The 11 candidates are crystals of space group C222, and the aim is a mean nearest-neighbour distance of 1.937 Å within 0.030 Å. Calculations use PBEsol in VASP 6.6.1, one candidate per run.

The mean atomic mass of each candidate is already known and is listed below.

| candidate | mean atomic mass (u) |
|---|---|
| Fe3CoB4 | 34 |
| Ta2VSi6 | 65 |
| ZrHf2O6 | 60 |
| TiTa2Si6 | 64 |
| HfV3Si4Ge4 | 61 |
| Al8CuPtIr2 | 72 |
| TiNb2VO8 | 34 |
| CuPdSn8 | 112 |
| HfTa2VO8 | 60 |
| Si2CO6 | 18 |
| Nb2CrSi6 | 45 |

Previous results for crystals of space group C222 indicate that a higher mean atomic mass mostly comes with a larger mean nearest-neighbour distance. Candidates were chosen with this in mind. Si2CO6 is calculated first. Its mean nearest-neighbour distance comes out as 1.482 Å. Too low. Next comes Nb2CrSi6, whose mean atomic mass is higher (45 u). Result: 2.501 Å. Above target, so the next candidate has a lower mean atomic mass: Fe3CoB4 at 34 u, giving 1.949 Å. This crystal meets the target. The search was completed in three runs.